Objective: find the share of S replaced by O at which the electronic permittivity of BeS (zinc blende) reaches 3.18 within 0.10. Each run is a PBEsol calculation in VASP 6.6.1. Runs are available only at the following settings: 0, 25, 75 and 100 %.

The initial calculation at 75 % yields 3.94. Since the value exceeds the target and a single point gives no slope, a run at 100 % follows. Result: 3.13. The result agrees with the target of 3.18 within the tolerance. The search is complete after two runs.